We sought the biaxial strain in the (100) plane at which the volume per atom of Al2GaP3 (I-4m2) reaches 21.1 Å³, within 0.1 Å³, using rSCAN calculations in GPAW. Within this study, runs can be made at -2, -1, 0, +1 and +2 % and at no other setting.

We started at -2 %, which gives 19.9 Å³. At this stage the result was too low. It is known that stretching a crystal usually gives it more volume, so -1 % was chosen next, giving 20.2 Å³. At +2 %, the setting closest to the linear estimate of +2.0 %, the result is 21.1 Å³. This lies within the tolerance, and the search for 21.1 Å³ ended after three runs.

For completeness, the table below gives every run described above in chronological order.

```
strain (%)  volume per atom (Å³)
-2                          19.9
-1                          20.2
2                           21.1
```